Which biaxial strain in the (11-20) plane puts the in-plane stress of ZnTe (wurtzite) at -2.6 GPa, within 0.3 GPa? Calculations with HSE06 in VASP settle it. Runs are only available at -3, -1.5, +1.5 and +3 %.

A first run at +3 % gives 2.6 GPa. More stretching needs more tensile stress. With the current value too high, that points to +1.5 %, and the run there gives 1.3 GPa. The last two runs, joined by a straight line, put the target near -3.0 %. The closest available, -3 %, gives -2.7 GPa. That is close enough, so the search stops after three runs.